Task: among 13 crystals that contain germanium, identify one whose elastic constant C11 is 168.8 GPa to within 6.0 GPa. The elastic constant C11 is obtained with PW91 calculations in VASP 6.6.1, one crystal at a time. Earlier calculations give the volume per atom of each candidate, listed below.

| candidate | volume per atom (Å³) |
|---|---|
| Si6GeSn (R3m) | 22.558 |
| Si7Ge8Sn (P-4m2) | 22.996 |
| GeSe (R3m) | 23.665 |
| SiGe5 (P-3m1) | 23.452 |
| SiGe (zinc blende) | 22.120 |
| GeS (rock salt) | 20.134 |
| GeSn (zinc blende) | 30.152 |
| ZrPtGe (half-Heusler) | 20.007 |
| TiNiGe (half-Heusler) | 15.195 |
| GeSe (rock salt) | 22.774 |
| HfPtGe (half-Heusler) | 19.705 |
| Ni3Ge (Cu3Au type) | 11.488 |
| GeTe (R3m) | 28.217 |

Earlier results for crystals that contain germanium show that those with a larger volume per atom mostly have a lower elastic constant C11. This guides the choice.

The first candidate is SiGe5. Its elastic constant C11 comes out at 127.8 GPa. Too low, so ZrPtGe is tried next, with its smaller volume per atom of 20.007 Å³. Result: 201.5 GPa. Linearly, the target corresponds to a volume per atom of about 21.536 Å³. Among the remaining crystals, SiGe, with 22.120 Å³, is nearest. It gives 129.3 GPa. From the last two results, a straight line places the target at about 20.964 Å³ in volume per atom. We take GeS (20.134 Å³) and obtain 171.1 GPa. This crystal therefore meets the requirement, which ends the search.